## Tuning the volume per atom of AlN (wurtzite) by biaxial strain in the (0001) plane

At which biaxial strain in the (0001) plane does the volume per atom of AlN (wurtzite) reach 10.56 Å³, within 0.01 Å³? Calculations with MEAM in LAMMPS answer this. The available settings are limited to 0, +1.2, +2.4 and +3.6 %.

The first run, at 0 %, gives 10.44 Å³. So far the value was too low. The next setting, +2.4 %, lies on the side indicated by the fact that stretching a crystal usually gives it more volume. Its result was 10.65 Å³. A straight line through the last two runs reaches the target at about +1.4 %. The nearest available setting, +1.2 %, gives 10.56 Å³. This lies within the tolerance of the target, so the search ends.

All runs are listed below in the order in which they were carried out.

| strain (%) | volume per atom (Å³) |
|---|---|
| 0 | 10.44 |
| 2.4 | 10.65 |
| 1.2 | 10.56 |